Search over the biaxial strain in the (110) plane for a target mean nearest-neighbour distance of CuAgRu (I4mm)

We searched for the biaxial strain in the (110) plane that brought the mean nearest-neighbour distance of CuAgRu (I4mm) to 2.6425 Å, within 0.0004 Å, using PET-OMat-S calculations performed with UPET. The grid of settings comprised 0, +0.5, +1 and +1.5 % only.

The first run, at 0 %, gave 2.6486 Å. The starting run was made at the end of the available range, and its value was too high. Only settings on one side were left, and +0.5 % was tried next. It gave 2.6451 Å. A straight line through the last two runs reached the target at about +0.87 %. The nearest available setting was +1 %, which gave 2.6424 Å. With 2.6424 Å at +1 %, the target was reached after three runs.